The question was at which biaxial strain in the (100) plane the volume per atom of TaInSe2S2 (Pm) would be 23.85 Å³, with a tolerance of 0.03 Å³. It was answered by runs with PBE+D3(BJ) in VASP. Calculations could be carried out only at -0.5, 0, +0.5 and +1 %.

The first run, at -0.5 %, gave 23.24 Å³. It was known that stretching a crystal usually gives it more volume. As the value was too low, 0 % was chosen next, and it gave 23.43 Å³.

From the last two runs, a linear estimate placed the target at roughly +1.11 %. The nearest setting available was +1 %, which gave 23.84 Å³. This lay within the tolerance, and no further settings were tried.

The table below gives every run described above, in the order of execution.

| strain (%) | volume per atom (Å³) |
|---|---|
| -0.5 | 23.24 |
| 0 | 23.43 |
| 1 | 23.84 |